The aim was to find the pressure that brings the density of states near the Fermi level of Na (bcc) to 0.384 states/eV per atom, within 0.003 states/eV per atom. The calculations used PBE in PySCF. The geometries come from an earlier relaxation with PBEsol. The calculations are limited to 0, 2, 4, 6 and 8 GPa.

The starting point was 0 GPa, which gave 0.461 states/eV per atom. Starting at the limit of the range, the first run gave too high a value. The remaining settings all lie on one side of it. Of these, 2 GPa comes next. Its run gives 0.418 states/eV per atom. A straight line through the last two runs reaches the target at about 3.6 GPa. The nearest available setting is 4 GPa, which gave 0.394 states/eV per atom. A further step in the same direction, to 8 GPa, gave 0.364 states/eV per atom. From the last two runs, a linear estimate puts the target at about 5.3 GPa. The run at the nearest setting, 6 GPa, yielded 0.378 states/eV per atom. The search ends without a suitable setting. The neighbouring settings 4 GPa and 6 GPa bracket the target of 0.384 states/eV per atom. Both results lie outside the tolerance. The nearer result is 0.378 states/eV per atom, obtained at 6 GPa. Linear interpolation places the target at about 5.2 GPa.